## A target formation energy among crystals that contain tin

Which of 15 crystals that contain tin has a formation energy of -2.604 eV/atom, within 0.100 eV/atom? To find out, we run SevenNet-0 calculations in SevenNet, one candidate per run.

Here is the volume per atom for every candidate, taken from earlier calculations:

```
candidate	structure	volume per atom (Å³)
ZrSn3O8	I-42m	11.970
Zr3SnPb2O9	P-3m1	15.012
BaZr2SnO6	Pmm2	15.373
MgPd2Sn2	P4/nmm	21.324
Sr3Hf2SnO9	P-3m1	14.102
Si3Ge8Sn6C3	Pm	22.135
NaSnN	P6_3mc	18.015
CuAgSn2	P3m1	21.554
La4SnPb3O4	I4mm	24.875
Mg5SnO6	C2/m	10.865
Zr2SiSnO8	Pmmm	11.832
Mg2SnSe3	P-3m1	23.418
ZnSn5O6	P-3m1	15.370
Pt2Sn3	P6_3/mmc	22.392
Si3GeSn6	Cm	29.580
```

Earlier results for crystals that contain tin show that those with a larger volume per atom mostly have a higher formation energy, so we use that to choose.

Our first calculation is for La4SnPb3O4, which comes to -2.182 eV/atom. The result exceeds the target, and the search turns to a smaller volume per atom. The choice is Mg2SnSe3, at 23.418 Å³, which yields -0.923 eV/atom. So Mg2SnSe3 is a step the wrong way, which tells us there's more to this than the volume per atom. To bring the value down, I pick ZnSn5O6, with a smaller volume per atom (15.370 Å³), and get -0.880 eV/atom. Here the rule of thumb fails, since ZnSn5O6 ends up further from the target, so something besides the volume per atom plays a part. Since the result is too high, Zr2SiSnO8, whose volume per atom is smaller at 11.832 Å³, was calculated next, giving -2.589 eV/atom. Here we have it: this crystal is the one we wanted.